We want the pressure at which ScPdSb (half-Heusler) has a lattice parameter a of 6.2637 Å, to within 0.0050 Å. The runs use PBEsol in VASP. The available settings are 0, 1.5, 3 and 6 GPa. There are no runs at any other setting.

Starting point: 0 GPa, which gives 6.2939 Å.

We know that pressure usually shortens the lattice parameters. With the current value too high, that points to 3 GPa, and the run there gives 6.2414 Å.

A straight line through the last two runs reaches the target at about 1.7 GPa. The nearest available setting is 1.5 GPa, which gives 6.2669 Å.

That is within the tolerance, so the search stops here.